# Search over biaxial strain in the (11-20) plane for a target band gap in VInC2 (R3m)

Goal: find the biaxial strain in the (11-20) plane at which VInC2 (R3m) has a band gap of 0.51 eV within 0.01 eV, using PBE calculations in CP2K 2026.2. Runs are possible only at 0, +1.5, +3 and +4.5 %.

At 0 %, the first run gives 0.63 eV.

Too high: that was the outcome of the first run, made at the end of the available range. With the search now confined to one side, +3 % is tried next and gives 0.52 eV. The target of 0.51 eV is met within the tolerance, and the search is complete after two runs.